For In2TeSe (Cm), I'm looking for the strain along [100] under uniaxial stress that gives a minimum direct gap of 0.303 eV ± 0.006 eV, using PBE+D3(BJ) in GPAW. The runs are limited to the following settings: -2.4, -1.6, -0.8 and 0 %.

Starting at 0 % gives 0.217 eV.

First run: an extreme setting, and the value is too low. There is nothing further out in that direction, so the search moves the other way. -1.6 % gives 0.303 eV.

This one is inside the tolerance, and the search ends with two runs.